# Finding the biaxial strain in the (11-20) plane at which Zr2WMo3N6 (P3m1) reaches the wanted strain normal to the plane

At what biaxial strain in the (11-20) plane does the strain normal to the plane of Zr2WMo3N6 (P3m1) come to 0.734 %, within 0.200 %? The runs below, done with PET-OMat-S in UPET, answer this. I should say that runs are possible at -2, -1, +1 and +2 % and at nothing in between.

The first run was at -2 %, with a result of 1.762 %. Up to now the value is too high. It is known that a crystal that is stretched in a plane usually gets thinner across it. Following that, the search moves on to +1 %, where the result is -0.712 %. The linear estimate from the two latest runs is about -0.8 %. At -1 %, the nearest setting available, the result was 0.825 %. That meets the target within the tolerance, so there was no need to go further. In all, the search used three runs.